## Reaching a target volume per atom in MgCdS2 (Cm) by varying the share of S replaced by Te

At which share of S replaced by Te does the volume per atom of MgCdS2 (Cm) come to 33.26 Å³, within 0.60 Å³? This is determined here by calculations with r2SCAN, carried out in the unnamed code. Only the settings 0, 25, 50, 75 and 100 % were available for the runs.

The first run, at 0 %, gives 23.97 Å³. The opening run sat at one end of the available settings, and the value it produced was too low. The remaining candidates all lie on one side, so 50 % comes next. Its result is 28.63 Å³. A straight line through the last two runs reaches the target at about 100 %. The nearest available setting is 100 %, which gives 34.50 Å³. With the target enclosed by the runs at 50 % and 100 %, the next calculation is placed at 75 %, where the result is 31.42 Å³. Both neighbouring settings, 75 % and 100 %, miss the tolerance, although the target of 33.26 Å³ lies between their results. The search therefore reports 100 % as the closest, with 34.50 Å³. Interpolating linearly between the two results gives an estimate of about 90 %.